### Search over pressure for a wanted maximum zone-centre phonon frequency without LO shift of MnPtSn (half-Heusler)

What pressure brings the maximum zone-centre phonon frequency without LO shift of MnPtSn (half-Heusler) to 180 cm⁻¹, within 2 cm⁻¹? This was settled by calculations with PBEsol, using the unnamed code. No runs can be made at settings other than 0, 3, 6 and 12 GPa.

The search was started at 6 GPa, where 199 cm⁻¹ was obtained. Too high a value was obtained, and one run does not show which way to go. A second run at 3 GPa gave 190 cm⁻¹.

A straight line through the last two runs reaches the target at about -0.3 GPa. The nearest available setting, 0 GPa, was run next and gave 180 cm⁻¹. This lies within the tolerance, and the search was stopped after three runs.